For Na3SbS4 (I-43m), the thickness of a film with (001) faces yielding a band gap of 2.563 eV to within 0.004 eV is sought. r2SCAN calculations with VASP 6.6.1 are used for this purpose. Runs could be performed at 7.1, 10.7, 14.2 and 17.8 Å only.

An initial run at 14.2 Å yields 2.552 eV. As this value lies below the target and the direction of change is not yet known, a second run is performed at 10.7 Å, giving 2.563 eV. The target of 2.563 eV is thus met within the tolerance, and no further runs were required.